The task is to find the strain along [100] under uniaxial stress at which the minimum direct gap of Li2PdP2O7 (Imma) reaches 0.950 eV, within 0.005 eV. Calculations with PBE in VASP answer it. Only 0, +0.75, +1.5 and +2.25 % can be used. Other settings are not available for runs.

The first run is at +1.5 %. It gives 0.987 eV. That is too high. The direction is not yet known. A second run goes at +2.25 %. It gives 1.022 eV. The last two runs suggest, on a straight line, a setting of about +0.71 %. The nearest available one is +0.75 %. At +0.75 %, the value is 0.953 eV. The target is met. The search ends here, after three runs.